Locating a wanted ionisation energy among films with (010) faces

Which of the 12 films with (010) faces reaches an ionisation energy of 6.12 eV, within 0.10 eV, follows from calculations with PBEsol in CP2K, run for one candidate at a time. A separate method, r2SCAN, supplies the relaxed crystal structures used here. Earlier calculations give the band gap of each candidate, as the following table lists.

```
candidate	crystal structure	film	band gap (eV)
ZnCd2Hg3Te3S3(010)	Cm	19.5 Å	0.1
RbK2Cl3(010)	Immm	6.4 Å	4.9
Al2In3As3P2(010)	Cm	6.2 Å	0.6
TaNbO5(010)	P2_1/m	5.7 Å	2.2
Mg3SnPb2Se6(010)	C2/m	12.4 Å	0.7
LiBO2(010)	P2_1/c	8.7 Å	5.3
MgZn2O3(010)	Imm2	9.7 Å	1.7
ZrHfO4(010)	Pc	15.7 Å	3.8
YScN2(010)	C2/m	9.9 Å	0.6
Sc4InN5(010)	Immm	4.5 Å	1.0
Na3In2CoO6(010)	C2/m	14.1 Å	0.5
HfGeO4(010)	Cmmm	6.6 Å	2.1
```

In earlier results for films with (010) faces, the ionisation energy is mostly higher when the band gap is larger. The candidates are chosen with this in mind.

The search starts with ZnCd2Hg3Te3S3(010), whose ionisation energy comes out at 5.12 eV. The value is too low, so Sc4InN5(010), with a larger band gap of 1.0 eV, comes next and gives 3.97 eV. The step to Sc4InN5(010) goes the wrong way despite the rule of thumb. The band gap guides the search only roughly. Since the value lies below the target, the search picks ZrHfO4(010), whose band gap of 3.8 eV is larger. It gives 7.26 eV. By a linear estimate, the target corresponds to a band gap of about 2.8 eV. Of the candidates left, TaNbO5(010) with 2.2 eV comes closest and returns 6.21 eV. The crystal therefore fits the target, which ends the search.